## Search over pressure for a given lattice parameter c of WMo2N3 (Cmc2_1)

The question addressed here is which pressure gives WMo2N3 (Cmc2_1) a lattice parameter c of 5.656 Å, to within 0.002 Å. Runs are carried out with PBEsol in Quantum ESPRESSO. Runs may be carried out at 0, 2.5, 5, 7.5 and 10 GPa, and at no other settings.

Starting at 0 GPa yields 5.673 Å.

It is known that pressure usually shortens the lattice parameters. With the present value too high, the search therefore moves to 2.5 GPa, which returns 5.665 Å.

On a linear estimate from the two most recent runs, the target lies near 5.3 GPa. A run at 5 GPa, the nearest available setting, gives 5.656 Å.

The target is reached to within tolerance, and the search ends.